We look for a crystal with a Debye temperature of 259.9 K, give or take 20.0 K, among 12 crystals of three elements. The calculations use r2SCAN in the unnamed code and are done for one candidate at a time.

For each candidate, the volume per atom is available from earlier calculations, as listed here.

| candidate | volume per atom (Å³) |
|---|---|
| NbMoN (P3m1) | 12.95 |
| MgCdO2 (P3m1) | 14.00 |
| Rb2WCl6 (Fm-3m) | 27.58 |
| Yb4Se3S (Pm-3m) | 23.91 |
| Ga3InN4 (P3m1) | 12.39 |
| Ca3SiS (Imma) | 28.35 |
| ZnCdO2 (R-3m) | 11.31 |
| Hg4Se3S (Cm) | 28.67 |
| Ca3GeP (Pm-3m) | 30.93 |
| SrGeO3 (cubic perovskite) | 11.00 |
| SnPb3Te4 (Cmmm) | 34.26 |
| TiAl6W (P4/mmm) | 15.13 |

Earlier calculations on crystals of three elements show that the Debye temperature mostly decreases as the volume per atom increases. This rule, which we apply only to crystals of three elements, guides the choice.

We start with Ga3InN4. The calculation gives 541.9 K. Too high. We therefore choose Rb2WCl6, whose volume per atom is larger (27.58 Å³), and find 157.7 K. From a straight line through the last two results we estimate a volume per atom of 23.54 Å³. The nearest candidate left is Yb4Se3S, with 23.91 Å³, giving 267.7 K. This is the crystal we were looking for, so the search ends after three runs.